The goal is a band gap of 4.065 eV, within 0.020 eV, for BN (P6_3/mmc). The setting to adjust is the biaxial strain in the (0001) plane, and each run uses rSCAN in Quantum ESPRESSO 7.5. Structures were not relaxed with the method used here but earlier, with rev-vdW-DF2. Keep in mind that calculations are possible at -2, -1, 0, +1 and +2 % only.

We start at 0 % and obtain 4.106 eV. With the result above the target and only one run done, the direction is unclear. A run at +2 % gives 3.937 eV. Since the results at 0 % and +2 % lie on either side of the target, +1 % is tried next and gives 4.022 eV. Between the neighbouring settings 0 % and +1 %, the results bracket 4.065 eV, yet both miss the tolerance. Of the two, 0 % comes closest with 4.106 eV. Interpolating linearly, the target would be reached near +0.5 %.